# Picking from films with (10-10) faces a crystal with the right surface energy

Among 10 films with (10-10) faces, the aim was to find one whose surface energy is 1.603 J/m², give or take 0.090 J/m². Each candidate was calculated in turn with MACE-MPA-0, using MACE. Here are the mean nearest-neighbour distances of the candidates, as known from previous calculations:

| candidate | crystal structure | film | mean nearest-neighbour distance (Å) |
|---|---|---|---|
| ZrHf2CN2(10-10) | P-3m1 | 11.3 Å | 2.18 |
| CuPt(10-10) | R-3m | 3.9 Å | 2.59 |
| Zr6ZnSb2(10-10) | P-62m | 13.2 Å | 2.85 |
| Sn3Te2S(10-10) | P-3m1 | 15.0 Å | 2.90 |
| Ti4Al2CN(10-10) | P-3m1 | 10.5 Å | 2.23 |
| GaSe(10-10) | NiAs type | 9.8 Å | 2.72 |
| NbN(10-10) | NiAs type | 10.3 Å | 2.18 |
| Nb2AlC(10-10) | P6_3/mmc | 10.8 Å | 2.31 |
| Ti3Al2Mo(10-10) | P-3m1 | 3.9 Å | 2.64 |
| AlGa5N6(10-10) | P31m | 9.5 Å | 1.90 |

Earlier results for films with (10-10) faces show that those with a larger mean nearest-neighbour distance mostly have a lower surface energy, and I used that to guide the choice.

For Ti4Al2CN(10-10), the first candidate, the surface energy came out as 2.546 J/m².

That is too high, so the next candidate had a larger mean nearest-neighbour distance: CuPt(10-10), at 2.59 Å. It gave 1.692 J/m².

This crystal fits the target, so no further candidates needed checking.